Which of these 10 crystals of two elements has a density of 8.94 g/cm³, within 0.20 g/cm³? We calculate the density one candidate at a time with PBE+D3(BJ) in VASP 6.6.1. For all candidates the mean atomic mass is known in advance:

```
candidate,structure,mean atomic mass (u)
Na2F,P-1,22
GaN,wurtzite,42
MoS2,Cm,53
LiSe6,P6/mmm,69
RbTe4,P4/mmm,119
KI,CsCl type,83
NaH,rock salt,12
Al3Pd,Cu3Au type,47
VMn,CsCl type,53
HgTe,P3_121,164
```

For crystals of two elements, earlier results point to a pattern: when the mean atomic mass is higher, the density is mostly higher as well. We choose candidates with that in mind.

We start with RbTe4: 5.36 g/cm³. Below the target, so a higher mean atomic mass is next: HgTe with 164 u. Result: 8.98 g/cm³. That is close enough to 8.94 g/cm³. This crystal is the answer, and the search took two runs.